The target is a density of 3.1 g/cm³ for SiO2 (P4_12_12), with an accepted deviation of 0.1 g/cm³. The required pressure is found from a series of SevenNet-l3i5 calculations in SevenNet. The available settings are limited to 0, 4, 8 and 12 GPa, and no runs are possible at other values.

Starting at 8 GPa, the first result is 2.9 g/cm³.

Because pressure raises the density and the current value is too low, 12 GPa is chosen for the next run. It yields 3.1 g/cm³. The target is thereby met within the tolerance, so no further runs are made.